Among 8 crystals of space group Immm that contain nitrogen, we look for one with a bulk modulus of 249 GPa, within 7 GPa. The bulk modulus is calculated for one candidate at a time with MACE-MPA-0 in MACE 0.3.16.

The table below gives the mean nearest-neighbour distance for each candidate, taken from earlier calculations.

<table>
<tr><th>candidate</th><th>mean nearest-neighbour distance (Å)</th></tr>
<tr><td>LuAl2N3</td><td>2.0672</td></tr>
<tr><td>Sc3S2N</td><td>2.3897</td></tr>
<tr><td>Hf2SeN2</td><td>2.2492</td></tr>
<tr><td>La2TaN3O</td><td>2.1452</td></tr>
<tr><td>LuY2N3</td><td>2.4125</td></tr>
<tr><td>Ti4VCN4</td><td>2.0926</td></tr>
<tr><td>La3Ge2N3O4</td><td>2.1481</td></tr>
<tr><td>Ti3CN2</td><td>2.1232</td></tr>
</table>

Earlier results for crystals of space group Immm that contain nitrogen show that those with a larger mean nearest-neighbour distance mostly have a lower bulk modulus. This trend guides the choice among the candidates.

The first candidate is Ti3CN2, whose bulk modulus comes out at 285 GPa. This is too high, so the next candidate should have a larger mean nearest-neighbour distance: La3Ge2N3O4, with 2.1481 Å. It gives 156 GPa. A linear estimate from the two latest results suggests a mean nearest-neighbour distance of roughly 2.1301 Å. Among those not yet tried, La2TaN3O is nearest, with 2.1452 Å. Its result is 176 GPa. So the search ends without finding the crystal it was looking for. Taken together, the earlier results and the search rule narrow the mean nearest-neighbour distance down to between 2.1232 Å and 2.1452 Å, a window that none of the remaining candidates enters. The nearest approach to the target of 249 GPa was made by Ti3CN2, with 285 GPa.